We have 14 films with (001) faces. We look for one with a density of states near the Fermi level of 0.351 states/eV per atom, within 0.040 states/eV per atom. Each candidate is calculated separately with r2SCAN, using GPAW. Each candidate's mean nearest-neighbour distance is known from earlier calculations and is shown in the table.

```
candidate      crystal structure                    film  mean nearest-neighbour distance (Å)
YC2(001)                  I4/mmm                   9.2 Å                                 1.65
Ti(001)                      fcc                   8.2 Å                                 2.76
PbBi2(001)                     –  7 Å, Bi at the surface                                 3.49
PdPtAs4(001)              P2_1/c                   9.0 Å                                 2.44
TaC(001)               rock salt                   8.9 Å                                 2.13
Mo(001)                      bcc                   7.8 Å                                 2.65
Ga2Cu(001)                P4/mmm                   5.8 Å                                 2.62
Pd(001)                      fcc                   5.9 Å                                 2.75
TiGe2(001)                  Fddd                  10.9 Å                                 2.62
HfTa2Si6(001)               C222                  13.3 Å                                 2.58
La(001)                      fcc                   7.7 Å                                 3.53
GeC(001)               rock salt                  15.2 Å                                 2.15
Ge(001)                    Pm-3m                   8.1 Å                                 2.61
Cu(001)                      fcc                   9.1 Å                                 2.51
```

What do earlier results tell us? For films with (001) faces, the density of states near the Fermi level is mostly higher when the mean nearest-neighbour distance is larger. We pick candidates with this in mind.

First we calculate La(001). This gives 1.351 states/eV per atom. The value exceeds the target. Next is Mo(001), with a smaller mean nearest-neighbour distance, namely 2.65 Å. The calculation gives 1.320 states/eV per atom. The value is above the target. The next candidate should have a smaller mean nearest-neighbour distance. We take YC2(001), whose mean nearest-neighbour distance is 1.65 Å. The result is 0.361 states/eV per atom. With 0.361 states/eV per atom, YC2(001) meets the target. The search is over after three runs.